Target mean nearest-neighbour distance among crystals that contain antimony

Among 10 crystals that contain antimony, the workflow seeks one with a mean nearest-neighbour distance within 0.0090 Å of 2.3966 Å, calculating the mean nearest-neighbour distance with GFN1-xTB in tblite for one candidate at a time.

Each candidate is listed with its known mean atomic mass:

| candidate | structure | mean atomic mass (u) |
|---|---|---|
| In4SbAs2P | P3m1 | 95.23 |
| Ga8SbP7 | Cm | 56.02 |
| Ga4SbAsP2 | R3m | 67.19 |
| AlGa3SbP3 | Amm2 | 56.35 |
| In4SbAsP2 | C2 | 89.74 |
| In5SbAsP3 | R3m | 86.37 |
| Ga3InSbP3 | R3m | 67.33 |
| Al6SbAs2P3 | P3m1 | 43.87 |
| Al8SbAs2P5 | R3m | 40.15 |
| Al4SbP3 | P-43m | 40.33 |

For crystals that contain antimony, the mean nearest-neighbour distance is mostly larger where the mean atomic mass is higher, according to earlier results. The next candidate is chosen on this basis.

First, Ga3InSbP3 is calculated. Its mean nearest-neighbour distance is 2.4699 Å.

This is too high, so the next candidate has a lower mean atomic mass: Ga8SbP7, with 56.02 u. It gives 2.4465 Å.

Too high. A candidate with a lower mean atomic mass is next, Al6SbAs2P3 (43.87 u), which gives 2.3966 Å.

The crystal therefore meets the target 2.3966 Å, which completes the search.